Target: a lattice parameter a of 2.648 Å, within 0.001 Å, for Cu6PtIr3 (P-6m2). Setting varied: pressure. Method: PBEsol in the unnamed plane-wave code. No setting other than 0, 2, 4, 6 and 8 GPa can be run.

Starting at 6 GPa, the value is 2.629 Å. The current value is too low, and pressure usually shortens the lattice parameters. This points to 2 GPa as the next setting. It gives 2.641 Å. A straight line through the two latest results meets the target near -0.3 GPa, so the next run uses 0 GPa and gives 2.648 Å. The value falls within the tolerance, and no further runs are needed.